## Tuning the density of GaInO3 (C2/m) by pressure

Which pressure gives GaInO3 (C2/m) a density of 7.4 g/cm³, within 0.1 g/cm³? Runs with r2SCAN in the unnamed plane-wave code are used to find it. Runs are available only at 0, 4, 8 and 16 GPa.

The search starts at 0 GPa. The result is 6.7 g/cm³. The last result was too low. The next setting was chosen on the side indicated by a known effect. That effect is that pressure raises the density. With 4 GPa, the value is 6.9 g/cm³. A straight line through the last two runs reaches the target at about 14.0 GPa. The nearest available setting is 16 GPa. It gives 7.3 g/cm³. This meets the target. At 16 GPa, the value is 7.3 g/cm³.